**Finding the pressure that gives Na2O (antifluorite) a chosen band gap**

This entry seeks the pressure at which Na2O (antifluorite) has a band gap of 2.670 eV. A deviation of 0.050 eV is accepted. The runs use PBEsol in VASP. Only the settings 0, 5, 10 and 15 GPa are available for runs.

Run one is at 15 GPa. It gives 2.767 eV.

The opening run used the extreme setting at one end. Its value lay above the target. The remaining candidates all lie on one side of it. Of these, 5 GPa comes next. It yields 2.275 eV.

The results at 5 GPa and 15 GPa bracket the target. A run at 10 GPa lies between them. Its value is 2.541 eV.

The results for 10 GPa and 15 GPa straddle 2.670 eV. The two settings are neighbours, so no setting lies between them. Neither result is close enough. The closest setting is 15 GPa, with a value of 2.767 eV. The target would be reached at about 12.9 GPa on a straight line.